# Setting the density of CoNi2RuSi8 (R-3m) by biaxial strain in the (11-20) plane

Objective: find the biaxial strain in the (11-20) plane at which the density of CoNi2RuSi8 (R-3m) reaches 5.07 g/cm³, within 0.01 g/cm³. Method: MACE-MPA-0 calculations in MACE 0.3.16. Runs are available only at the following settings: 0, +1.2, +2.4 and +3.6 %.

The first run, at +3.6 %, gives 4.95 g/cm³. The current value is too low. Since stretching a crystal usually lowers its density, the next run uses +1.2 %. It gives 5.02 g/cm³. From a straight line through the two latest results, the target falls at roughly −0.5 %. The closest available setting is 0 %. It yields 5.06 g/cm³. This satisfies the tolerance, so no further runs are needed. Total: three runs.